## Finding the strain along [001] under uniaxial stress that gives TiAlRu (Amm2) a chosen transverse strain

The question is at which strain along [001] under uniaxial stress the transverse strain of TiAlRu (Amm2) reaches -0.90 %, within 0.10 %. Calculations with r2SCAN in VASP 6.6.1 are used to answer it. The accessible settings are limited to -3, -1.5, +1.5 and +3 %.

A first run at -3 % gives 0.99 %. The value so far is too high. It is known that a crystal that is stretched in one direction usually shrinks across it. The next run therefore uses +1.5 %, which gives -0.47 %. Fitting a straight line through the last two runs suggests about +2.8 %. At +3 %, the nearest available setting, the value is -0.94 %. This result is within the tolerance. No further run is needed.

The complete sequence of runs is given in the table that follows.

```
strain (%)  transverse strain (%)
-3                           0.99
1.5                         -0.47
3                           -0.94
```